## Minimum direct gap of YGe2SbTe5 (P3m1) as a function of strain along [0001] under uniaxial stress

Target: a minimum direct gap of 0.89 eV for YGe2SbTe5 (P3m1), within 0.01 eV. Setting: strain along [0001] under uniaxial stress. Method: HSE06@PBE in GPAW. Before these calculations, the crystal structures were relaxed with rev-vdW-DF2. For this, the options are 0, +0.8, +1.6 and +2.4 %, with nothing outside that list.

Run one is at 0 % and comes out at 0.80 eV. Run one used an extreme setting, and its value was too low. That leaves settings on one side only, and +0.8 % comes next, giving 0.84 eV.

A straight line through the last two runs reaches the target at about +1.80 %. The nearest available setting is +1.6 %, which gives 0.89 eV. This result is within tolerance, and the search is done.